Tuning the band gap of AlPO4 (I-4) by biaxial strain in the (001) plane

We searched for the biaxial strain in the (001) plane that brought the band gap of AlPO4 (I-4) to 7.560 eV, to within 0.010 eV, using HSE06@PBE calculations in GPAW 26.7.0. Before these calculations, the crystal structures had been relaxed with r2SCAN. Only a fixed set of settings was available for the simulations: -2, -1, 0, +1 and +2 %.

A first calculation at 0 % yielded 7.668 eV. Too high, and with only one point the direction was unknown. A second run at -2 % gave 7.767 eV. Fitting a straight line to the last two runs gave an estimate of about +2.2 %. The closest available setting was +2 %, and it yielded 7.560 eV. That settled it. The result lay within the tolerance, and three runs had been enough.